Goal: find the share of Li replaced by Na at which the lattice parameter a of Li2O (antifluorite) reaches 5.47 Å, within 0.04 Å. We run PBEsol calculations in Quantum ESPRESSO 7.5. We can run the calculations only at 0, 25, 50, 87.5 and 100 %.

Starting point 100 %. Result: 5.54 Å. The value from the first run, at an end of the range, is too high. The search therefore continues on the remaining side with 87.5 %, and the result is 5.45 Å. The result falls within the tolerance, and the search ends.